Sought: the biaxial strain in the (10-10) plane at which AuPd (R-3m) has a density of 15.898 g/cm³, within 0.007 g/cm³. Calculations with EAM in LAMMPS 22 Jul 2025. The available settings are limited to -1.5, -1, -0.5 and 0 %.

Starting at −1.5 %, the result is 16.044 g/cm³. The result is too high, and stretching a crystal usually lowers its density. The search therefore continues with −1 %, giving 15.998 g/cm³.

By a straight line through the last two runs, the target lies at about +0.09 %. Run at 0 %, the nearest available: 15.899 g/cm³. The search is complete after three runs, as this result lies within tolerance.